Which biaxial strain in the (11-20) plane gives LiTiS2 (P-3m1) a product of resistivity and mean free path of 14.52 ×10⁻¹⁶ Ω m²? A deviation of up to 0.02 ×10⁻¹⁶ Ω m² is accepted. The product of resistivity and mean free path is calculated with PBEsol in Quantum ESPRESSO 7.5. The available settings are -0.8, 0, +0.8 and +1.6 %. No others can be computed.

The first setting tried is 0 %. It yields 14.15 ×10⁻¹⁶ Ω m².

The value is too low. One run cannot tell the direction. We try +0.8 % next and get 14.32 ×10⁻¹⁶ Ω m².

A linear estimate from the last two points gives about +1.74 %. We run the closest available setting, +1.6 %, and get 14.52 ×10⁻¹⁶ Ω m².

This meets the target, 14.52 ×10⁻¹⁶ Ω m², within the tolerance. The search took three runs.

The runs, in the order they were carried out, are collected here.

| strain (%) | resistivity × mean free path (×10⁻¹⁶ Ω m²) |
|---|---|
| 0 | 14.15 |
| 0.8 | 14.32 |
| 1.6 | 14.52 |